Matching a chosen density within crystals that contain sulfur

Runs with HSE06 in VASP are made on 13 crystals that contain sulfur, one candidate at a time, to find one with a density of 5.0 g/cm³ to within 0.1 g/cm³. For guidance, the known mean atomic mass of each candidate:

| candidate | structure | mean atomic mass (u) |
|---|---|---|
| CuSbS2 | Pnma | 62 |
| CuAgSb2S4 | Pmn2_1 | 68 |
| LiGaS2 | I-42d | 35 |
| ZrSnS4 | P-4m2 | 56 |
| GaHgSbS | R3m | 106 |
| HfS2 | Pca2_1 | 81 |
| HgPbS2 | P-4m2 | 118 |
| ZnCu2GeS4 | I-42m | 49 |
| Sn4S7O | R3m | 60 |
| AlAgS2 | R-3m | 50 |
| GaCd2AuS4 | I-42m | 77 |
| Au2HgSiTe3S | Cm | 130 |
| ScAgS2 | I-42d | 54 |

The choice is steered by earlier results for crystals that contain sulfur, in which mean atomic mass and density mostly rise together, a higher mean atomic mass going with a higher density.

The calculation for GaHgSbS, the first candidate, gives 6.4 g/cm³. Since that is too high, GaCd2AuS4 is run next for its lower mean atomic mass (77 u). It gives 5.5 g/cm³. Too high. Moving to a lower mean atomic mass, we try CuAgSb2S4 (68 u), which gives 5.0 g/cm³. This is the crystal we were looking for, so the search stops here.